Among 13 crystals that contain zinc, we look for a longitudinal speed of sound of 4.321 km/s within 0.060 km/s, computing each candidate with PBEsol in VASP. For each candidate, the mean nearest-neighbour distance is known from earlier calculations. The table lists these values.

```
candidate	structure	mean nearest-neighbour distance (Å)
ZnHgS2	P-4m2	2.387
Mg3Zn3Te2Se4	Cm	2.514
Sr3ZnO4	Pm-3m	2.490
Zn3CdO4	Cm	1.996
ZnCd2N2	I4/mmm	2.064
Zn4SeO3	P-43m	2.060
Zn2CdSeS2	I-4m2	2.387
HfZn3	Fm-3m	2.717
MgZnCd2O4	R3m	2.022
ZnPbP2	P-4m2	2.428
Y3Mg2Zn	P-3m1	3.150
Ba2ZnTeO6	Fm-3m	2.154
Ac2ZnGe	Heusler	3.320
```

Among crystals that contain zinc, a larger mean nearest-neighbour distance has mostly gone together with a lower longitudinal speed of sound in earlier results, and the search makes use of this.

We start with MgZnCd2O4. The calculation gives 5.118 km/s. Since the result is too high, we go to a larger mean nearest-neighbour distance: ZnPbP2, at 2.428 Å, gives 4.288 km/s. The value meets the target of 4.321 km/s within the tolerance, so this crystal is the one we want.